## Thickness of a hydrogen-capped film with (11-20) faces as a control on the ionisation energy of Ge (P6_3/mmc)

Which thickness of a hydrogen-capped film with (11-20) faces gives Ge (P6_3/mmc) an ionisation energy of 4.367 eV, within 0.050 eV? We answer this with PBEsol+D3(BJ) calculations in SIESTA. The structures come from an earlier relaxation with r2SCAN. The answer has to come from a fixed set of settings, because runs are possible only at 4, 6, 8 and 10 Å.

A first calculation at 4 Å gives 5.335 eV. Our first choice is the setting at one end of the range, and the result is too high. Only one side is left to search. We continue with 6 Å, which gives 4.860 eV. We are moving toward the target, but too slowly. A run further on, at 8 Å, gives 4.541 eV. That brings us closer without reaching the target. We go further, to 10 Å, which gives 4.356 eV. After four runs, 10 Å gives 4.356 eV, which meets the target.